## Tuning the band gap of HgSe (zinc blende) by thickness of a film with (110) faces

For HgSe (zinc blende), we want the thickness of a film with (110) faces at which its band gap equals 1.89 eV within 0.05 eV. Runs with HSE06 in VASP 6.6.1 settle this. The calculations start from structures that had already been relaxed with r2SCAN. Only the settings 4.3, 6.5, 8.7 and 10.9 Å were available for the calculations.

We start at 8.7 Å, which gives 1.31 eV. The value is below the target. With only one run we cannot tell which direction helps, so we try 6.5 Å as well, which gives 1.42 eV.

That moved in the right direction, though not far enough. The next run is further on, at 4.3 Å, with 1.91 eV. Since the result now agrees with the target within the tolerance, no further runs are needed.